## Finding the right pressure for a chosen effective electron mass in LaMnSbO (P4/nmm)

The task is to find the pressure at which LaMnSbO (P4/nmm) has an effective electron mass of 3.71 mₑ, within 0.10 mₑ, using r2SCAN calculations in VASP 6.6.1. The search is confined to 0, 2, 4 and 6 GPa, as these are the only settings at which runs can be made.

At 0 GPa, the starting point, the result is 3.09 mₑ. With the first run at a limit of the range and its value too low, the remaining candidates all lie on one side. Trying 2 GPa next gives 3.65 mₑ. Close enough: the search is complete.